This search goes through 10 crystals that contain nitrogen one at a time, calculating the density with r2SCAN+rVV10 in VASP 6.6.1, until one reaches 3.39 g/cm³ within 0.20 g/cm³. The mean atomic mass is available for all the candidates, as follows.

```
candidate             mean atomic mass (u)
In2AsN (P-4m2)                       79.64
NbN (I4_1md)                         53.46
HfSiN2 (P4/mmm)                      58.65
B3AsN2 (P-6m2)                       22.56
ScBN2 (Pmma)                         20.95
Cu2NF (P-4m2)                        40.02
BN (WC type)                         12.41
In3B3PN5 (P3m1)                      39.82
Sc3GaN4 (Cmmm)                       32.58
NaZnN (half-Heusler)                 34.13
```

As a guide: in earlier results for crystals that contain nitrogen, a higher mean atomic mass usually came with a higher density.

We begin with Cu2NF. Its density is calculated as 5.81 g/cm³. Since that is too high, BN is run next for its lower mean atomic mass (12.41 u). It gives 3.51 g/cm³. That is the one. Two runs in all.